**Finding the share of S replaced by Te at which WS2 (R3m) reaches a given mean nearest-neighbour distance**

Question: which share of S replaced by Te gives WS2 (R3m) a mean nearest-neighbour distance of 2.395 Å, to within 0.020 Å? Runs with the unnamed code at the r2SCAN+rVV10 level settle it. Runs are available only at 0, 33.3, 66.7, 83.3 and 100 %.

The first run, at 100 %, gives 2.723 Å.

Since the first run was already at an end of the range and came out too high, all remaining settings lie on one side. 83.3 % is next and gives 2.582 Å.

From a straight line through the last two runs, the estimate is 61 %. The run at 66.7 %, nearest to it, gives 2.545 Å.

Still short of the target after the last step, we go further to 33.3 %, which yields 2.475 Å.

Right direction, too short a step. Going on to 0 % gives 2.407 Å.

That meets the target: 0 % gives 2.407 Å, after five runs.